# Ti2O (CdI2 type): setting mean nearest-neighbour distance by thickness of a film with (10-10) faces

Goal: find the thickness of a film with (10-10) faces at which the mean nearest-neighbour distance of Ti2O (CdI2 type) reaches 2.0344 Å, within 0.0030 Å. Calculations with PET-OMat-S in UPET. The grid of settings is fixed at 5.2, 7.7, 10.3 and 12.9 Å, so every run has to use one of these.

Starting at 10.3 Å: 2.0903 Å. Too high, and the direction is not yet known. Second run at 12.9 Å: 2.1006 Å.

The result moved away from the target, so 7.7 Å, on the other side, is next: 2.0751 Å. Still short of the target. Further on, at 5.2 Å: 2.0365 Å. This is within tolerance of the target, so the search ends.

The table below lists every run from this entry in order of execution.

\begin{tabular}{lr}
\hline
thickness (Å) & mean nearest-neighbour distance (Å) \\
\hline
10.3 & 2.0903 \\
12.9 & 2.1006 \\
7.7 & 2.0751 \\
5.2 & 2.0365 \\
\hline
\end{tabular}